We ask at which biaxial strain in the (001) plane the band gap of K2TaVO6 (Amm2) reaches 1.99 eV, within 0.01 eV. We answer this with PBEsol calculations in the unnamed plane-wave code. Calculations are available only at -2.25, -1.5, -0.75 and 0 %.

Our first run uses 0 % and returns 1.95 eV.

At the edge of the available range, the first setting gives a value below the target. The search is thus restricted to one side. Setting −0.75 % is tried next and yields 1.99 eV. The search is complete after two runs, as this result lies within the tolerance.